# Search among films with (010) faces that contain arsenic for a crystal with a prescribed surface energy

Among 12 films with (010) faces that contain arsenic, we searched for one with a surface energy of 0.47 J/m², within 0.02 J/m², calculating one candidate at a time with VASP 6.6.1 at the PBEsol level. Earlier calculations provide the mean nearest-neighbour distance for every candidate, as summarized below.

| candidate | crystal structure | film | mean nearest-neighbour distance (Å) |
|---|---|---|---|
| Al2In2AsN3(010) | Cm | 5.3 Å | 1.9888 |
| Ga2InAs3(010) | Cmc2_1 | 10.6 Å | 2.4560 |
| Ga2AsP(010) | Cm | 17.6 Å | 2.3635 |
| CoAs(010) | Pnma | 6.9 Å | 2.2650 |
| In2SbAs(010) | Cm | 13.4 Å | 2.6764 |
| Al3AsPN(010) | Imm2 | 7.4 Å | 2.1207 |
| Ga3AsPN(010) | Cm | 7.3 Å | 2.0662 |
| GaInAsP(010) | Pm | 10.2 Å | 2.4167 |
| Al2In2As3P(010) | Cm | 8.2 Å | 2.4458 |
| Ga6As5P(010) | Cm | 17.9 Å | 2.4045 |
| In3As2P(010) | Imm2 | 19.2 Å | 2.5743 |
| Ga2AsN(010) | Cm | 10.7 Å | 2.0471 |

Since earlier results for films with (010) faces that contain arsenic show that a larger mean nearest-neighbour distance mostly goes with a lower surface energy, the candidates are chosen with this in mind. We began with Ga3AsPN(010), whose surface energy comes out as 0.71 J/m². With the result above the target, we turned to CoAs(010), whose mean nearest-neighbour distance of 2.2650 Å is larger, and found 1.58 J/m². The result for CoAs(010) runs counter to the rule of thumb and lies further from the target, so the mean nearest-neighbour distance does not settle the matter by itself. Being too high, this led us to a candidate with a larger mean nearest-neighbour distance, namely In2SbAs(010) (2.6764 Å), for which the calculation gives 0.48 J/m². This crystal is therefore the one that was looked for, and the search ends after three runs.